Here we want to know what thickness of a film with (110) faces brings the ionisation energy of Li3As (Fm-3m) to 3.83 eV, within a tolerance of 0.01 eV. Each step is a calculation with vdW-DF using SIESTA 5.4.2. For the geometry, the structures were taken as relaxed earlier with PBE. In this tutorial, the only settings we can run are 6.5, 10.8, 15.2 and 19.5 Å.

Starting at 15.2 Å, the result is 3.86 eV.

Too high so far. One run is not enough to tell the direction, so the next calculation is at 10.8 Å, giving 3.90 eV.

Because the last step took us away from the target, the next setting is 19.5 Å, on the opposite side, giving 3.83 eV.

Since this lies within the tolerance, no further runs are needed.

Here is a summary of all the runs, arranged in the order in which they were performed.

| thickness (Å) | ionisation energy (eV) |
|---|---|
| 15.2 | 3.86 |
| 10.8 | 3.90 |
| 19.5 | 3.83 |